# A search over the share of S replaced by Se for a chosen volume per atom of ZnS (zinc blende)

The question here is which share of S replaced by Se brings the volume per atom of ZnS (zinc blende) to 19.95 Å³ within 0.20 Å³, and we address it with PBEsol in GPAW 26.7.0. Only the settings 0, 25, 50 and 100 % were available for the calculations, and any answer must be drawn from them.

At 0 %, the initial run gives 19.19 Å³. With the first run at a limit of the range and its value too low, the search could move in one direction only. It turned next to 50 %, and the result was 20.71 Å³. From the last two runs, a linear estimate puts the target at roughly 25 %. At 25 %, the closest setting available, the result is 19.94 Å³. The result falls within the tolerance, which ends the search after three runs.